The pressure required for a target lattice parameter a of WMo3Se2S6 (Imm2)

At which pressure does the lattice parameter a of WMo3Se2S6 (Imm2) reach 3.1870 Å, within 0.0010 Å? PET-MAD-S 1.6+D3(BJ) calculations in UPET 0.3.1 answer this. Calculations are available only at the following settings: 0, 0.5, 1 and 2 GPa.

The search begins at 1 GPa, with a result of 3.1966 Å. The result is too high, and because pressure usually shortens the lattice parameters, the next setting is 2 GPa. It yields 3.1871 Å. The target of 3.1870 Å is thus met within the tolerance, and the search stops here.